This search looks among 13 crystals of three elements for a minimum direct gap of 1.95 eV within 0.10 eV. Each candidate is calculated in turn with PBEsol in VASP.

Earlier calculations already provide formation energy for all candidates, summarised in this table.

| candidate | structure | formation energy (eV/atom) |
|---|---|---|
| B3SbO6 | C2 | -2.2318 |
| MgZnO2 | P-6m2 | -2.0993 |
| LaAlO3 | cubic perovskite | -3.4493 |
| ZnSiO3 | R32 | -2.1759 |
| Al5Ga3N8 | Cm | -1.1802 |
| Ba3SbP | Pmm2 | -0.7897 |
| Zr2SiN4 | Imma | -1.2461 |
| Sb3AsSe3 | R3m | -0.0260 |
| Si14GeSn | P-4m2 | 0.0457 |
| Ga7SbAs6 | I-4m2 | -0.2704 |
| Sc6GaN7 | C2/m | -1.7914 |
| Ti3SnO8 | P3m1 | -2.6121 |
| NaAuBr2 | R-3m | -0.7230 |

For crystals of three elements, earlier results indicate that minimum direct gap mostly falls where formation energy is higher. The search uses this to pick candidates. The search begins with Ba3SbP, which gives 0.24 eV. Too low. Next is ZnSiO3, whose formation energy of -2.1759 eV/atom is lower, with a result of 3.58 eV. Next, Zr2SiN4 is chosen, since its formation energy of -1.2461 eV/atom lies nearest to the -1.4994 eV/atom given by a straight line through the last two results. It gives 0.95 eV. Joining the last two results by a straight line gives a formation energy of about -1.5996 eV/atom. Sc6GaN7, with -1.7914 eV/atom, is nearest among those left and yields 0.75 eV. The result for Sc6GaN7 moved away from the target, against the rule of thumb, so formation energy is not all that counts. The search goes on. Since the result is too low, MgZnO2 is chosen next for its lower formation energy of -2.0993 eV/atom, and it gives 1.92 eV. That matches 1.95 eV closely enough, so the search stops after five runs.